# The lattice parameter a of ZrCoBi (half-Heusler) as a function of share of Bi replaced by Sb

The aim is to find, by calculation with PBEsol in SIESTA, the share of Bi replaced by Sb for which the lattice parameter a of ZrCoBi (half-Heusler) equals 6.0846 Å within 0.0060 Å. Calculations are available at 0, 25, 50, 75 and 100 % and at no other settings.

A first calculation is made at 100 % and returns 6.0266 Å. Too low a value from the first run, made at the end of the available range, leaves only one direction open. The next run therefore uses 50 % and gives 6.0859 Å. Here the result agrees with the target of 6.0846 Å to within the tolerance, and the search closes after two runs. Between the calculated points, interpolation gives about 51.1 % as the setting for exactly 6.0846 Å.